Adjusting the lattice parameter c of Ba2TiSnO6 (P4/mmm) by pressure

Using rigid-ion Morse in LAMMPS, we look for the pressure at which Ba2TiSnO6 (P4/mmm) reaches a lattice parameter c of 4.0575 Å, allowing a deviation of 0.0060 Å. The calculations can only be run at the following settings: 0, 4, 8 and 16 GPa.

The first run, at 0 GPa, gives 4.0868 Å. As pressure usually shortens the lattice parameters, and the present value is too high, the search moves towards 4 GPa. With this setting we obtain 4.0534 Å. This result is close enough to the target of 4.0575 Å, and the search stops after two runs.